For TaC (rock salt), the biaxial strain in the plane normal to [001] is sought that brings the pressure to −11.9 GPa, within 2.0 GPa, using r2SCAN calculations in the unnamed code. Calculations are available only at -3.51, -3.41, -0.66, +0.29, +2.28, +3.41 and +3.53 %.

Starting at −3.41 %, the value is 23.4 GPa. The value so far is too high. Since stretching a crystal lowers the pressure in it, the next run uses −0.66 %, which gives 3.8 GPa. A straight line through the last two runs reaches the target at about +1.543 %. The nearest available setting, +2.28 %, gives −10.8 GPa. This matches the target within the tolerance. The search ends here, after three runs.